The question is which strain along [001] under uniaxial stress brings the minimum direct gap of B8SbAsP6 (Amm2) to 1.40 eV, with a tolerance of 0.02 eV. It is answered with evGW0@PBEsol calculations in VASP 6.6.1. Geometries come from a prior relaxation with HSE06. No runs can be made at settings other than -3.6, -2.4, -1.2 and 0 %.

The search begins at 0 %, which gives 1.69 eV. The first run used the setting at one end of the range. Its value was too high. Only settings on one side are left, so −2.4 % is next. It gives 1.41 eV. This is within the tolerance, and the search ends here.